The task is to find the biaxial strain in the (0001) plane that brings the in-plane stress of MgZnSiGeO6 (R3) to −15.2 GPa. A deviation of up to 1.0 GPa is accepted. We use PBE in the unnamed plane-wave code. The available settings are -3, -1.5, +1.5 and +3 %. No others can be used.

First, a run at +3 %. It gives 12.8 GPa.

A value that is too high calls for a change of setting. Since more stretching needs more tensile stress, the change went toward −1.5 %. This gave −7.4 GPa.

A straight line through the last two runs reaches the target at about −3.2 %. The nearest available setting is −3 %. It gives −15.5 GPa.

This is close enough to the target of −15.2 GPa. The search stops here.